Which of 9 crystals that contain tantalum has a density of states near the Fermi level of 0.257 states/eV per atom, within 0.020 states/eV per atom? The density of states near the Fermi level is calculated for one candidate at a time with rSCAN in VASP. Listed below is the volume per atom for each candidate, as found in earlier calculations.

| candidate | structure | volume per atom (Å³) |
|---|---|---|
| ZrTa2C3 | I4/mmm | 11.65 |
| TaNb4C2N3 | P-6m2 | 11.25 |
| Ta2NbP3 | P-3m1 | 16.15 |
| TaN | WC type | 10.78 |
| Ta2NbAl6 | C222 | 16.68 |
| Ta4NbN5 | P-6m2 | 10.83 |
| ZrTaC2 | P4/mmm | 11.94 |
| TaGe | zinc blende | 24.70 |
| Ta2WMo2 | Fmmm | 16.51 |

Earlier results for crystals that contain tantalum show that those with a larger volume per atom mostly also have a higher density of states near the Fermi level. This guides the choice of candidates.

A first calculation, for Ta2NbAl6, yields a density of states near the Fermi level of 0.626 states/eV per atom.

For TaN, chosen for its smaller volume per atom of 10.78 Å³ after a result that was too high, the calculation gives 0.029 states/eV per atom.

A straight line through the last two results puts the target at a volume per atom of about 13.03 Å³. Of the candidates left, ZrTaC2 comes nearest (11.94 Å³), and it gives 0.268 states/eV per atom.

That is close enough to 0.257 states/eV per atom, so the search stops after three runs.